Using PBEsol in the unnamed code, we calculate the bulk modulus of 9 crystals that contain carbon one by one until one reaches 80.70 GPa, within 8.00 GPa.

Values of the formation energy for all candidates, known from earlier calculations, are given here.

```
candidate  structure  formation energy (eV/atom)
HfTa3C4       P4/mmm                     -0.7724
Ge7C          Pmn2_1                      0.3293
SnC2O6            C2                     -1.1420
Ti3NbCN3          Cm                     -1.5522
TaMoCS          P3m1                     -0.4775
TiNb2SiC4       P3m1                      0.0136
SiC           P6_3mc                     -0.2742
Mn6AlCuC2     P4/mmm                     -0.0807
ZnCd2C3N6       C2/m                      0.0394
```

Within crystals that contain carbon, the bulk modulus has mostly been lower where the formation energy is higher, according to earlier results. This rule, limited to crystals that contain carbon, steers the choice of candidates.

1. First calculated is Mn6AlCuC2, and the result is 201.27 GPa.
2. Because this is too high, we try ZnCd2C3N6, which has a higher formation energy (0.0394 eV/atom), and obtain 105.13 GPa.
3. Since the result lies above the target, we turn to a crystal with a higher formation energy. This is Ge7C, at 0.3293 eV/atom, and it gives 79.23 GPa.

This is close enough to 80.70 GPa, so this crystal is the answer to the search.